## Finding a crystal with a given Young's modulus among crystals of space group P4mm

The aim was to find, among 9 crystals of space group P4mm, a crystal with a Young's modulus of 300 GPa within 5 GPa. Calculations used MACE-MPA-0 in MACE 0.3.16, one candidate after another. For each candidate, the volume per atom is known from earlier calculations, as shown in the following table.

```
candidate   volume per atom (Å³)
CoNiPtRu                  12.925
Co3NiPtRu5                12.917
Zr2HfVN4                  11.452
Ni2PdPt                   13.371
FeNi4Pd2Pt                12.914
Ba2TiPbO6                 15.047
AlCoRuGe                  12.703
FeCo3Ni3Pt                11.791
Hf3CrC2N2                 11.468
```

Earlier results for crystals of space group P4mm show that those with a larger volume per atom mostly have a lower Young's modulus. We used this to guide the choice.

1. The first calculation, for AlCoRuGe, gives 252 GPa.
2. The value is too low. The next candidate, FeCo3Ni3Pt, has a smaller volume per atom of 11.791 Å³ and gives 252 GPa.
3. The result falls short of the target. Zr2HfVN4, with its smaller volume per atom of 11.452 Å³, gives 302 GPa.

This is the crystal that was sought.